### Search over strain along [0001] under uniaxial stress for a target density of WMoS4 (P-6m2)

Runs with LDA in GPAW were carried out on WMoS4 (P-6m2) to find the strain along [0001] under uniaxial stress that gives a density of 6.577 g/cm³, within 0.010 g/cm³. Only the settings 0, +1.2, +2.4 and +3.6 % are available for the runs.

A first run was made at +2.4 %, giving 6.500 g/cm³. It is known that stretching a crystal usually lowers its density. As the current value is too low, +1.2 % is chosen for the next run, and a value of 6.573 g/cm³ is obtained. The result lies within the tolerance of the target, and no further runs are made. In total, two runs were required.